### Finding the thickness of a film with (100) faces that gives TiTaSi4 (Amm2) the surface energy I want

Which thickness of a film with (100) faces brings the surface energy of TiTaSi4 (Amm2) to 1.94 J/m², within 0.01 J/m², can be answered with PET-OMat-S calculations in UPET, and that is what was done here. Only 3.5, 5.3, 7.1 and 8.8 Å are available as settings for the runs.

The first run, at 5.3 Å, gives 1.92 J/m². The result lies below the target, and a second run at 8.8 Å is needed to see which way the value moves. It comes out at 1.83 J/m².

Since the value moved away from the target, 3.5 Å on the opposite side comes next and gives 1.94 J/m². That is within the tolerance of the target, so the search stops here.